# Screening crystals that contain silicon for a target minimum direct gap

I was looking for one among 14 crystals that contain silicon with a minimum direct gap of 3.1 eV, to within 0.1 eV. Each candidate was calculated in turn in GPAW using PBEsol.

The table below lists the mean nearest-neighbour distance of each candidate, taken from earlier calculations.

| candidate | structure | mean nearest-neighbour distance (Å) |
|---|---|---|
| Si5PbC6 | P31m | 1.914 |
| Hf3SiO8 | C2/m | 1.918 |
| K3SiCl7 | P4/mbm | 2.596 |
| Zr3SiO8 | Cmmm | 1.925 |
| ZrSiC2 | Cm | 1.975 |
| SiGeSn2O8 | Pm | 1.904 |
| MgSiAsP | I2_12_12_1 | 2.358 |
| Si3SnO8 | Pmmm | 1.811 |
| ZrSiO4 | P-3m1 | 1.748 |
| Si3Bi4O12 | I-43d | 1.762 |
| Si2P2S | Cmc2_1 | 2.198 |
| HfSiN2O | Cm | 1.778 |
| Si4GeSn | Cm | 2.396 |
| CrSi2 | P6_422 | 2.458 |

Earlier results for crystals that contain silicon showed that those with a larger mean nearest-neighbour distance mostly had a smaller minimum direct gap, so I used that to guide the choice.

1. The search began with ZrSiC2, for which I got 0.4 eV.
2. The result was below the target, so the next candidate needed a smaller mean nearest-neighbour distance. I chose ZrSiO4 (1.748 Å), which gave 4.2 eV.
3. A linear estimate from the previous two results put the target at a mean nearest-neighbour distance near 1.814 Å. Next was Si3SnO8, whose mean nearest-neighbour distance of 1.811 Å was the closest left, and it came out at 3.1 eV.

That matched the target of 3.1 eV within the tolerance, which made this crystal the answer.